Among 8 crystals that contain molybdenum, I look for one with a longitudinal speed of sound of 8.97 km/s, allowing 0.10 km/s either way. Each candidate is calculated separately with r2SCAN in the unnamed code.

The following table lists the volume per atom for every candidate, as known from earlier calculations.

<table>
<tr><th>candidate</th><th>volume per atom (Å³)</th></tr>
<tr><td>TiNbMo2 (Cmmm)</td><td>16.242</td></tr>
<tr><td>W2MoC3 (P-6m2)</td><td>10.390</td></tr>
<tr><td>TiNbRuMo (F-43m)</td><td>15.572</td></tr>
<tr><td>TiMoN2 (P6_3/mmc)</td><td>9.803</td></tr>
<tr><td>NbMoSiC (P-6m2)</td><td>13.327</td></tr>
<tr><td>NbMo2 (CdI2 type)</td><td>16.309</td></tr>
<tr><td>WMoGe (R3m)</td><td>15.876</td></tr>
<tr><td>MoO3 (ReO3 type)</td><td>13.606</td></tr>
</table>

Earlier results on crystals that contain molybdenum link a larger volume per atom to a lower longitudinal speed of sound in most cases, and I rely on that when picking candidates.

I begin the search with WMoGe and obtain a longitudinal speed of sound of 4.61 km/s. That is too low, so I turn to a crystal with a smaller volume per atom: W2MoC3, whose volume per atom is 10.390 Å³. It gives 7.56 km/s. Too low, so the next candidate should have a smaller volume per atom. I pick TiMoN2, with 9.803 Å³, which gives 9.15 km/s. After three runs, I end the search here. Going by the results so far and the rule I used to choose candidates, the crystal I am looking for should have a volume per atom between 9.803 Å³ and 10.390 Å³. None of the crystals I have not yet tried falls in that range. The closest I came was TiMoN2, with 9.15 km/s.